For Cs6Cl4O (R-3c), the minimum direct gap depends on the biaxial strain in the (0001) plane. The aim is to find the setting that gives 2.05 eV within a tolerance of 0.01 eV, and PBE calculations in Quantum ESPRESSO 7.5 are used for this. Only a limited set of settings is available for the calculations, namely -2, -1, 0, +1 and +2 %.

First, the calculation is carried out at +1 %. The result is 2.02 eV. The value falls short of the target, but one run does not show which way to go. A further run at 0 % is made, and 2.06 eV is obtained. The required value, 2.05 eV, is reproduced within the tolerance, and the search is concluded. If the results are interpolated, exactly 2.05 eV is expected at about +0.25 %.